To find the biaxial strain in the (110) plane that gives GaN (zinc blende) a mean nearest-neighbour distance of 1.954 Å (within 0.002 Å), I ran VASP 6.6.1 with rMS-RPBEl at several settings. Keep in mind that the settings are limited to -3, -2, -1 and 0 %.

The first run, at -2 %, gave 1.927 Å. We are too low at this point. It is known that stretching a crystal usually moves its atoms apart. That points to -1 %, which gives 1.942 Å. A linear estimate from the last two runs puts the target near -0.2 %. I used 0 %, the closest setting available. The result was 1.955 Å. This lies within the tolerance of the target. The search took three runs.